The aim is to find the biaxial strain in the (001) plane that brings the minimum direct gap of Ba2HfTiO6 (P4mm) to 2.49 eV, within 0.01 eV. This is done by a sequence of calculations with LDA in VASP. The geometries had been obtained in advance by relaxation with PBEsol. The settings open to calculation are restricted to -3, -1.5, 0, +1.5 and +3 %.

The first run, at +1.5 %, gives 2.37 eV.

Because the value is too low and the direction of the required change is not yet known, a second calculation is performed at +3 %. The result is 2.31 eV.

A linear estimate from the last two runs places the target at about -1.5 %. The run is therefore made at -1.5 %, the nearest available setting, and yields 2.49 eV.

The tolerance is thereby met, and no further runs are needed.